Using PBEsol+D3(BJ) in VASP, we search for the biaxial strain in the (110) plane that gives LiAlSi (half-Heusler) a minimum optical phonon frequency of 352 cm⁻¹, within a tolerance of 1 cm⁻¹. Only the settings -2, -1, 0, +1 and +2 % can actually be computed here.

A first run at +2 % comes out at 341 cm⁻¹. We started at the edge of the range and landed too low. From here the search can only go one way, so we try +1 %. This gives 352 cm⁻¹. That meets the target, so we stop after two runs.